This search targets a formation energy of −1.908 eV/atom (within 0.070 eV/atom) among 13 crystals that contain germanium. I calculate candidates one by one with PBE+U in VASP 6.6.1. For guidance, the table below gives the known mean atomic mass of each candidate.

```
candidate    structure  mean atomic mass (u)
V3Ge2O8         P2_1/c                  32.8
Gd2Ga2Ge5         C2/m                  90.8
Gd2Co2IrGe5       Ima2                  98.8
NaGd3GeS7         P6_3                  66.0
Rb4CoGe2O7         P-1                  47.0
VAgGe2O6          C2/c                  40.0
V3GeO8              C2                  29.5
Gd3Hg4Ge        I4/mcm                 168.3
GdRu2GeB          Cmcm                  88.6
Nd3EuCo3Ge8       Pmm2                  89.5
EuTiGe2           Cmmm                  86.3
VCdGeO5           C2/c                  39.5
Sr2MnGe2O8        P4bm                  38.7
```

In earlier results for crystals that contain germanium, candidates with a higher mean atomic mass mostly showed a higher formation energy. I choose the next candidate accordingly.

1. A first calculation for GdRu2GeB yields −0.467 eV/atom.
2. Since the value is too high, the next candidate should have a lower mean atomic mass. I take V3GeO8 (29.5 u), which yields −2.212 eV/atom.
3. The last two results, joined by a straight line, place the target at a mean atomic mass of roughly 39.8 u. I take VAgGe2O6, whose mean atomic mass of 40.0 u is closest, and obtain −1.925 eV/atom.

I find the target of −1.908 eV/atom met by VAgGe2O6, with −1.925 eV/atom, after three runs.